For TiTaNbN3 (P3m1), we search for the pressure that gives a lattice parameter c of 7.703 Å within 0.003 Å, using PET-OMat-S in UPET 0.3.1. For this question, the data set offers runs at 0, 3, 6 and 9 GPa and nowhere else.

Starting at 0 GPa, the calculation gives 7.763 Å. The current value is too high, and pressure usually shortens the lattice parameters. The search therefore continues with 3 GPa, where it finds 7.743 Å. Drawing a straight line through the last two results, we expect the target at about 9.0 GPa. The run at 9 GPa, the nearest option, yields 7.703 Å. That matches the target of 7.703 Å within the tolerance, and the search ends after three runs.

Here, in chronological order, are all the runs covered above.

| pressure (GPa) | c (Å) |
|---|---|
| 0 | 7.763 |
| 3 | 7.743 |
| 9 | 7.703 |